Finding the share of In replaced by Al that gives In4As3P (Pmm2) a set density

We sought the share of In replaced by Al at which the density of In4As3P (Pmm2) reached 4.546 g/cm³ to within 0.100 g/cm³, using PET-OMAD-S calculations in UPET 0.3.1. The available runs covered 0, 25, 50, 75 and 100 % and no other settings.

We started at 75 %, which gave 3.997 g/cm³. The value was below the target, and the direction was not yet known, so we tried 25 % next. This gave 4.998 g/cm³.

From a straight line through the last two points, the target lay at about 48 %. The run at 50 %, the nearest setting, gave 4.533 g/cm³. The value was within the tolerance, which ended the search.

All runs are collected in the following table in the order they were carried out.

```
share replaced (%),density (g/cm³)
75,3.997
25,4.998
50,4.533
```